**Screening crystals of space group P4/nmm by electronic permittivity**

Among 8 crystals of space group P4/nmm, one with an electronic permittivity of 3.256, within 0.060, was sought. Candidates were calculated one after another with LDA in VASP.

Values of minimum direct gap for all candidates were available from earlier calculations and are tabulated below.

```
candidate  minimum direct gap (eV)
BaAgTeF                      1.591
BaCuSF                       1.449
YClO                         4.700
LaClO                        3.820
KNaTe                        2.019
CaClF                        5.334
BaHI                         2.210
BaLiTeF                      2.496
```

The choice of candidates followed a trend seen in earlier results for crystals of space group P4/nmm: where the minimum direct gap was larger, the electronic permittivity was mostly lower. The search began with KNaTe, which gave 4.471. Too high. A larger minimum direct gap was sought, and LaClO, at 3.820 eV, gave 4.556. For LaClO, the value went the wrong way despite the rule of thumb. The minimum direct gap alone did not decide the outcome, and the search went on. Since the value exceeded the target, CaClF was chosen for its larger minimum direct gap of 5.334 eV. Its result was 3.250. With this result inside the tolerance, the crystal was identified and no further candidates were examined. The search used three runs.